Among 12 crystals that contain molybdenum, a crystal with a density of 8.09 g/cm³, within 0.20 g/cm³, was sought by calculating the density of one candidate after another with PBE in the unnamed plane-wave code. For all candidates, the mean atomic mass is known beforehand, as shown below.

```
candidate	structure	mean atomic mass (u)
WMo3Ge8	Cmmm	87.7
Ta4Mo	P4/mmm	163.9
MoS2	Pm	53.4
Rh3Mo4	Pm-3m	98.9
Hf3MoSi	Pmmm	131.9
WMo3	I4/mmm	117.9
Mo2N	I4_1/amd	68.6
MoSi4	Fmmm	41.7
Mo5Si2	P4/mmm	76.6
TiMo3Si8	P4/mmm	46.7
MoSi2	Fddd	50.7
MoSe	NiAs type	87.5
```

Earlier results for crystals that contain molybdenum show that those with a higher mean atomic mass mostly have a higher density, and this trend guided the choice. The first candidate is MoS2, whose density comes out as 4.17 g/cm³. The result lies below the target, and the search moves to a higher mean atomic mass. For WMo3 (117.9 u) the calculation yields 12.08 g/cm³. According to a linear estimate, the target corresponds to a mean atomic mass of about 85.4 u. The candidate closest to this among those left is MoSe (87.5 u), with a result of 8.70 g/cm³. A straight line through the last two results puts the target at a mean atomic mass of about 82.0 u. Of the remaining candidates, Mo5Si2 comes closest with 76.6 u, and it gives 8.04 g/cm³. Its result meets the target of 8.09 g/cm³ within the tolerance, which identifies it as the crystal sought.